Which pressure gives Ga3InSe3S (P3m1) a density of 5.36 g/cm³? A deviation of up to 0.03 g/cm³ is accepted. The density is calculated with PBE+D3(BJ) in VASP 6.6.1. Runs are possible only at 0, 1, 2, 3 and 4 GPa.

We start at 0 GPa and get 4.97 g/cm³. Current value: too low. Because pressure raises the density, we move to 1 GPa. Result: 5.13 g/cm³.

A linear estimate from the last two points gives about 2.4 GPa. We run the closest available setting, 2 GPa, and get 5.26 g/cm³. A straight line through the last two runs reaches the target near 2.8 GPa. The nearest available setting is 3 GPa, which gives 5.37 g/cm³. This meets the target, 5.36 g/cm³, within the tolerance. The search took four runs.